Of 12 crystals that contain germanium, I want the one whose band gap is 1.14 eV, within 0.20 eV. Calculations with evGW@r2SCAN in VASP are done for one candidate at a time. The structures used here come from earlier relaxations with HSE06.

Here is the mean atomic mass of each candidate, known beforehand.

```
candidate     structure  mean atomic mass (u)
SiGe4Sn3C8         Fmm2                    48
Cd2Ge2AsP3           C2                    67
SiGe              P-3m1                    50
Cd2Ag4GeSnS8         Pm                    69
GeS2           P4_12_12                    46
MgGeP2            I-42d                    40
MgBeGe2P4           I-4                    38
Si3Ge3N8             C2                    30
Mg3BeGe4P8           C2                    39
GeTe2          P4_12_12                   109
GeO2           P4_12_12                    35
MgBe3Ge4P8           C2                    37
```

Earlier results for crystals that contain germanium show that those with a higher mean atomic mass mostly have a smaller band gap. This guides the choice of the next candidate.

1. First candidate: GeO2, with a band gap of 7.59 eV.
2. Since the value is too high, a higher mean atomic mass is needed. GeTe2 has 109 u and gives 1.29 eV.

So this is the crystal that fits the target of 1.14 eV. The search ends after two runs.